The task was to determine at which biaxial strain in the (100) plane BiSBr (Pnma) has an in-plane stress of 0.9 GPa to within 0.2 GPa. I answered it with PET-OMat-S+D3(BJ) runs in UPET 0.3.1. In this setup, runs are possible only at -3, -1.5, +1.5 and +3 %.

Starting point: +3 %, result 1.3 GPa. At this point the result is too high. I know that more stretching needs more tensile stress, so the next setting to try is −1.5 %. It gave −0.8 GPa. A straight line through the last two runs reaches the target at about +2.1 %. The nearest available setting is +1.5 %, which gave 0.8 GPa. The result lies within the tolerance of the target, so no further runs are needed.

All of the runs above are summarized in the following table, in chronological order.

```
strain (%)  in-plane stress (GPa)
3                             1.3
−1.5                         −0.8
1.5                           0.8
```